ZrTiO4 (P-4m2): finding the pressure that gives a target minimum direct gap

To find the pressure at which ZrTiO4 (P-4m2) has a minimum direct gap of 5.051 eV, within 0.005 eV, a series of r2SCAN0 calculations was run in VASP 6.6.1. The crystal structures used here had been relaxed beforehand with PBEsol. Runs can be performed at 0, 2.5, 5 and 10 GPa, and at no settings in between.

At 0 GPa, the first calculation gives a value of 5.025 eV. The opening run sat at one end of the available settings, and the value it produced was too low. The remaining candidates all lie on one side, so 5 GPa comes next. Its result is 5.068 eV. A linear estimate from the last two results places the target near 3.0 GPa, so the next run is at 2.5 GPa, the closest available setting. It yields 5.051 eV. The value is close enough to the target, and the search ends after three runs.